# Crystals with the Heusler structure: selection by shear modulus

Calculations with PET-OMAD-S in UPET 0.3.1 are made for one candidate after another, to find which of 12 crystals with the Heusler structure has a shear modulus of 56 GPa within 3 GPa. For each candidate, previous calculations provide the volume per atom, as shown below.

| candidate | volume per atom (Å³) |
|---|---|
| LiHfPd2 | 15.6 |
| YCu2Sn | 17.5 |
| Ga2RhRu | 13.3 |
| Mg2ZnAg | 17.4 |
| LuNi2Sn | 15.8 |
| ScAlPd2 | 15.7 |
| Ga2IrRu | 13.5 |
| TiInAu2 | 17.6 |
| Li2MgIn | 18.3 |
| ZrInNi2 | 15.1 |
| TiGaCu2 | 13.1 |
| LuTlCu2 | 17.3 |

The choice is guided by earlier results for crystals with the Heusler structure: in these, a larger volume per atom mostly accompanies a lower shear modulus.

The calculation for TiInAu2, the first candidate, gives a shear modulus of 23 GPa.

As the value is below the target, ZrInNi2 is tried next, having a smaller volume per atom (15.1 Å³). It yields 55 GPa.

This crystal fulfils the requirement. No further candidates are examined.